# On the pressure at which Al6Cu2Rh (C2/m) attains a set lattice parameter a

At which pressure does the lattice parameter a of Al6Cu2Rh (C2/m) come to 7.856 Å, within 0.010 Å? Calculations with r2SCAN, run in VASP, are used to answer this. Calculations are possible at 0, 5, 10 and 15 GPa and at no other setting.

First, 0 GPa is tried, giving 8.086 Å. The value so far is too high. Since pressure usually shortens the lattice parameters, 5 GPa was run next. It gave 8.001 Å.

A straight line through the last two runs reaches the target at about 13.5 GPa. The nearest available setting, 15 GPa, gives 7.850 Å. This is within the tolerance of the target, and the search ends.